# A screen of crystals of space group R3m by density

Which of 13 crystals of space group R3m had a density of 6.98 g/cm³, within 0.20 g/cm³? The density was calculated for one candidate at a time with PBE in GPAW. For each candidate, the mean atomic mass was known beforehand:

| candidate | mean atomic mass (u) |
|---|---|
| HgCdSe2 | 118 |
| ZrSiC2 | 36 |
| VGe2Pb | 101 |
| InAuTeS | 118 |
| AuSbTe2 | 143 |
| Al2BiAs | 84 |
| InAuSeS | 106 |
| CdHgSeS | 106 |
| ScAlAs2 | 55 |
| ScAlSb2 | 79 |
| InAuSb2 | 139 |
| ScAlP2 | 33 |
| Tl2GeI3Cl3 | 108 |

This rule held for crystals of space group R3m in earlier results: those with a higher mean atomic mass mostly had a higher density. It shaped the order of the search.

The first candidate was ZrSiC2, with a density of 4.42 g/cm³. The result fell short, so a crystal with a higher mean atomic mass came next. Al2BiAs, at 84 u, gave 4.99 g/cm³. That was too low, so the next candidate had a higher mean atomic mass: HgCdSe2, with 118 u. It gave 6.48 g/cm³. A linear estimate from the last two results pointed to a mean atomic mass of roughly 129 u. The closest candidate left was InAuSb2 (139 u), which gave 7.01 g/cm³. The search stopped at InAuSb2, whose value of 7.01 g/cm³ met the target. It had taken four runs.